Which of 15 crystals of space group C2/m has a band gap of 1.208 eV, within 0.100 eV? We calculate the band gap with r2SCAN in VASP, one candidate at a time. Note the two steps: the structures were relaxed with PBEsol, and the properties were calculated afterwards with a different method. For every candidate, the mean atomic mass is already known. It is given in the following table.

\begin{tabular}{lr}
\hline
candidate & mean atomic mass (u) \\
\hline
HfTi4N5 & 44 \\
ScAlBi2O6 & 59 \\
Sn7TeSe6 & 102 \\
Y2AlSi2Sn & 63 \\
In2Au3Sn & 157 \\
YAl2Cu3O6 & 36 \\
CoRu3 & 91 \\
ZrHfMo4O16 & 41 \\
TaWC2 & 97 \\
V3S4 & 40 \\
AlGaS3 & 39 \\
HfTi3O8 & 38 \\
NaTlSb2Te4 & 123 \\
ZnSiO3 & 28 \\
Mg5ZnS6 & 32 \\
\hline
\end{tabular}

The choice of candidate is guided by earlier results for crystals of space group C2/m, in which a higher mean atomic mass mostly came with a smaller band gap.

The first candidate is HfTi3O8, with a band gap of 2.357 eV.

Since the result is above the target, we look for a higher mean atomic mass. Y2AlSi2Sn, at 63 u, gives 0.000 eV.

The linear estimate from the last two results is a mean atomic mass of about 50 u. The closest remaining candidate is HfTi4N5, with 44 u, and it yields 0.000 eV.

Since the result is below the target, we look for a lower mean atomic mass. AlGaS3, at 39 u, gives 1.244 eV.

That is close enough to 1.208 eV, and the search among the crystals is complete.